## A search over the share of Pt replaced by Ru for a chosen volume per atom of Pt (fcc)

This search aims to find the share of Pt replaced by Ru at which Pt (fcc) attains a volume per atom of 14.51 Å³, to within 0.08 Å³, using PET-OMAD-S calculations in UPET. Only the settings 0, 25, 50, 75 and 100 % were available for the calculations, and any answer must be drawn from them.

At 100 %, the initial run gives 13.37 Å³.

With the first run at a limit of the range and its value too low, the search could move in one direction only. It turned next to 75 %, and the result was 13.70 Å³.

The straight line through the two latest points crosses the target at about 14 %, and the nearest available setting, 25 %, yields 14.56 Å³.

That is close enough to the target of 14.51 Å³, and the search is complete after three runs.